# Screening crystals with the Heusler structure by longitudinal speed of sound

We search 11 crystals with the Heusler structure for one with a longitudinal speed of sound of 3.6 km/s, within 0.1 km/s, and calculate the longitudinal speed of sound with PET-MAD-S 1.6 in UPET 0.3.1 for one candidate at a time.

The table shows the mean nearest-neighbour distance of every candidate, taken from earlier calculations.

| candidate | mean nearest-neighbour distance (Å) |
|---|---|
| LiIn2Pt | 2.8323 |
| AlCuRu2 | 2.5647 |
| Al2NiRu | 2.5299 |
| LiIn2Ir | 2.8041 |
| Sr2AuP | 3.2477 |
| Al2RhRu | 2.5832 |
| NbWMo2 | 2.7653 |
| PtWGe2 | 2.6934 |
| LiIn2Rh | 2.7964 |
| NbAlRu2 | 2.6665 |
| LiAlAg2 | 2.7244 |

Earlier results for crystals with the Heusler structure show that those with a larger mean nearest-neighbour distance mostly have a lower longitudinal speed of sound, and this guides the choice.

Our first calculation, for NbAlRu2, yields a longitudinal speed of sound of 6.3 km/s.

To bring the value down, we take Sr2AuP, a crystal with a larger mean nearest-neighbour distance of 3.2477 Å. The result is 3.7 km/s.

The result identifies this crystal as the one sought, which completes the search.